The Fermi velocity of NbMo (Cmmm) as a function of shear strain between [010] and [001]

We search for the shear strain between [010] and [001] that brings the Fermi velocity of NbMo (Cmmm) to 7.680 ×10⁵ m/s within 0.009 ×10⁵ m/s, using RPBE in PySCF 2.15.1. A relaxation with PBE precedes these calculations and fixes the structures. Runs are available at 0, +1.8, +3.6 and +5.4 % and at no other setting.

The first run, at +3.6 %, gives 7.580 ×10⁵ m/s.

The result is too low. One point does not fix the direction, so we test 0 %, which yields 7.678 ×10⁵ m/s. This falls inside the tolerance, and no further run is needed.